Let's search 12 crystals that contain calcium for one whose effective electron mass comes to 0.55 mₑ, within 0.01 mₑ, calculating one candidate at a time with LDA in the unnamed code. We can write down the band gap for each candidate, since earlier calculations already give it:

```
candidate      structure  band gap (eV)
BaCaHf2O6           P4mm          3.406
Ca2HfSnO6           C2/m          4.144
SrCaZr2O6         P4/mmm          3.305
SrCaSn2O6          I-42m          2.379
CaSn2PbO6         P4/mmm          1.892
BaCaZr2O6         P4/mmm          3.239
SrCaZr4Sn2O12     I4/mmm          2.687
SrCaPb2O6          I-42m          0.306
CaF2            fluorite          7.382
BaCaHf2O6           I4mm          3.643
CaSiF6             Fm-3m          7.438
Ca2TaBiO6           I4/m          2.342
```

We can lean on earlier results here. For crystals that contain calcium, a larger band gap mostly comes with a larger effective electron mass.

The first candidate is BaCaZr2O6, and it gives 0.48 mₑ. This undershoots. The search turns to Ca2HfSnO6, whose band gap is larger at 4.144 eV. The result is 0.53 mₑ. Below the target. Next is CaF2, whose band gap is larger at 7.382 eV, giving 0.55 mₑ. That matches 0.55 mₑ, so the search ends here after three runs.